## Worked example: which of the crystals that contain oxygen has the wanted transverse speed of sound

Problem: which of 12 crystals that contain oxygen has a transverse speed of sound of 2.97 km/s, within 0.09 km/s? We calculate the transverse speed of sound one candidate at a time, with PBE in GPAW. Each candidate's mean atomic mass is given below. These values are known before the search begins.

```
candidate	structure	mean atomic mass (u)
Sr2TiSnO6	Fm-3m	43.8
ZnO	rock salt	40.7
Ca6SiCO2	Fm-3m	31.3
Ba4Se3O	Pm-3m	100.3
CaSiO3	cubic perovskite	23.2
PbAs2O6	P-31m	50.3
CsRbCl2O6	R3m	38.5
GeO2	P4_12_12	34.9
YAsO4	I4_1/amd	38.0
BaO2	I4/mmm	56.4
MgTiO3	R3c	24.0
Sr2CaO3	P-3m1	43.9
```

Earlier results for crystals that contain oxygen show a trend. Those with a higher mean atomic mass mostly have a lower transverse speed of sound. We use this to guide the choice.

Step 1: calculate BaO2. The result is 2.53 km/s.

We are below the target. We therefore move to a lower mean atomic mass. The candidate PbAs2O6 has 50.3 u and gives 2.93 km/s.

The result agrees with the target 2.97 km/s within the tolerance. The search ends with this crystal after two runs.